## Tuning the strain normal to the plane of BaZnSeO (Pm) through the biaxial strain in the (001) plane

It is to be determined at which biaxial strain in the (001) plane a strain normal to the plane of -3.18 % ± 0.30 % is obtained for BaZnSeO (Pm). PET-MAD-S 1.6 calculations are run in UPET for this. No settings other than -3, -1.5, +1.5 and +3 % are accessible for the runs.

The first run is made at +1.5 %, and -1.66 % is obtained. Because a crystal that is stretched in a plane usually gets thinner across it, a value that is too high indicates on which side the next setting should lie. The setting +3 % was taken and yielded -3.34 %. The result lies close enough to the target, and no further runs are needed. In total, two runs were made. Between the runs, interpolation gives about +2.86 % for exactly -3.18 %.